The question: at which biaxial strain in the (010) plane does the in-plane stress of Si11Ge5 (Pm) reach 2.24 GPa, within 0.40 GPa? Calculations with r2SCAN in VASP 6.6.1 answer it. Only the settings -2, -1, +1 and +2 % are open to us.

We begin at -1 %. The result is -2.17 GPa. So far the value is too low. We know that more stretching needs more tensile stress. The search therefore moves to +2 %. The result is 4.06 GPa. Fitting a straight line to the last two runs gives about +1.1 %. So the next run is at +1 %. It gives 2.10 GPa. The target was 2.24 GPa. This result lies within the tolerance, so we stop after three runs.